The search covers 11 crystals that contain calcium. The goal is a band gap of 3.632 eV within 0.100 eV, calculated for each candidate in turn with PW91 in GPAW. The structures come from an earlier relaxation with PBE, not with the method used here. Here is the known mean atomic mass of each candidate.

| candidate | structure | mean atomic mass (u) |
|---|---|---|
| CaLi2Si | P4/mmm | 20.5 |
| BaCaZr2O6 | Imm2 | 45.6 |
| CaMg2Bi2 | P-3m1 | 101.3 |
| CaZrO3 | I4/mcm | 35.9 |
| BaCaZr2O6 | Pmm2 | 45.6 |
| CaY2S4 | spinel | 49.4 |
| CaCO3 | R-3c | 20.0 |
| Ba2CaPbO | P4/mmm | 107.6 |
| Ca3Zn6Bi2As3P | P31m | 79.1 |
| SrCaTi2O6 | P4/mmm | 31.9 |
| Ca2ZnCdS4 | P4/mmm | 48.3 |

Among crystals that contain calcium, those with a higher mean atomic mass mostly have a smaller band gap in earlier results, and this guides our choice.

The search begins with CaCO3. The calculation yields a band gap of 5.029 eV. Since the value exceeds the target, BaCaZr2O6 (Imm2) comes next, with a higher mean atomic mass of 45.6 u. It gives 3.680 eV. That matches the target of 3.632 eV, and the search ends after two runs.